ZnCdTe2 (P3m1): thickness of a film with (11-20) faces required for a target ionisation energy

Calculations with r2SCAN+D3(BJ) in the unnamed plane-wave code serve to find the thickness of a film with (11-20) faces at which the ionisation energy of ZnCdTe2 (P3m1) equals 5.544 eV within 0.010 eV. The calculations start from structures relaxed earlier with r2SCAN. Runs could be performed at 6.6, 8.8, 11 and 13.3 Å and at no other settings.

At 13.3 Å, the first run yields 5.500 eV.

The value from the first run, made at an extreme setting, lies below the target. With the search thus confined to one side, 11 Å follows and gives 5.538 eV. This falls within the tolerance, which concludes the search.